Finding the right share of P replaced by As for a target density of ZnGeP2 (I-42d)

The question here: at what share of P replaced by As does the density of ZnGeP2 (I-42d) reach 4.77 g/cm³, within 0.05 g/cm³? We answer it with PBE calculations in CP2K 2026.2. Only the settings 0, 25, 50, 75 and 100 % can actually be computed here.

Starting at 100 %, we obtain 5.02 g/cm³. We started at the edge of the range and landed too high. From here the search can only go one way, so we try 75 %. This gives 4.80 g/cm³. That is within the tolerance, so the search ends here after two runs.